A mean nearest-neighbour distance of 2.0586 Å, within 0.0200 Å, is sought among 14 crystals of space group Pmm2. The mean nearest-neighbour distance of each candidate is obtained separately from an r2SCAN+rVV10 calculation in the unnamed code.

Already known for all of them, the mean atomic mass is shown in the following table.

\begin{tabular}{lr}
\hline
candidate & mean atomic mass (u) \\
\hline
NbSn2BiO6 & 64 \\
Ti2BrN2Cl & 40 \\
NiCu7Ag2Ir2 & 92 \\
NbMoSe3S & 76 \\
MgSn5O6 & 59 \\
HfGeSn2O8 & 51 \\
Pb6Te3Se2S & 151 \\
BaZr2PbO6 & 62 \\
HfTi2GeS8 & 50 \\
Sr2TaBiO6 & 66 \\
Nb2WMoSe6S2 & 84 \\
SrZr2PbO6 & 57 \\
Al2B2AsN3 & 24 \\
AlGaAsP & 51 \\
\hline
\end{tabular}

For crystals of space group Pmm2, earlier calculations indicate that where the mean atomic mass is higher, the mean nearest-neighbour distance is mostly larger as well. This trend steers the search. The first candidate is Sr2TaBiO6, with a calculated mean nearest-neighbour distance of 2.0886 Å. That is too high, so a crystal with a lower mean atomic mass is chosen next: NbSn2BiO6, whose mean atomic mass is 64 u. It gives 2.0505 Å. The result lies within the allowed deviation from the target, and this crystal ends the search.